### The volume per atom of crystals of four elements: locating a target value

This example searches among 14 crystals of four elements. The goal is a volume per atom of 24.7 Å³, within 0.6 Å³. Each run calculates one candidate with PET-MAD-S 1.6+D3(BJ) in UPET.

The mean atomic mass is known in advance for each crystal. Here are the values.

```
candidate     structure  mean atomic mass (u)
Bi2Sb2Se5S         C2/m                   109
AlInB2P4           Amm2                    36
InSbTe2Se            Cm                   114
ZnSiAsP      I2_12_12_1                    50
Ca2H2BrCl          P4mm                    33
ZnHg3SeS3            Pm                   105
Al2Ga5As5P2         R3m                    60
AlGa3In2P6           C2                    54
K2AlAgCl6         Fm-3m                    43
YSc2InN4           P2/m                    44
AgAuIBr            P3m1                   128
Bi2TeSeS            R3m                   131
SnPbAsP             R3m                   108
BiSb3Te3Se3          Cm                   119
```

Among crystals of four elements, a higher mean atomic mass mostly goes with a larger volume per atom. This is known from earlier results, and it guides our choice. We start with Bi2Sb2Se5S. The result is 27.4 Å³. The value exceeds the target. Next is ZnHg3SeS3, with a lower mean atomic mass, namely 105 u. The calculation gives 24.8 Å³. With 24.8 Å³, ZnHg3SeS3 meets the target. The search is over after two runs.